## Finding the biaxial strain in the (0001) plane that gives AlNi (R-3m) the wanted volume per atom

The question for this entry: at which biaxial strain in the (0001) plane does the volume per atom of AlNi (R-3m) reach 12.446 Å³, within 0.020 Å³? We answer it with PBE calculations in VASP 6.6.1. Only -0.8, 0, +0.8 and +1.6 % are available as settings for a run.

At +0.8 % the result is 12.755 Å³.

The value so far is too high. Since stretching a crystal usually gives it more volume, the next setting to try is 0 %, which gives 12.605 Å³.

Drawing a straight line through the last two points puts the target near -0.85 %. So we go to -0.8 %, which gives 12.455 Å³.

That meets the target of 12.446 Å³ within the tolerance, so no further runs are needed.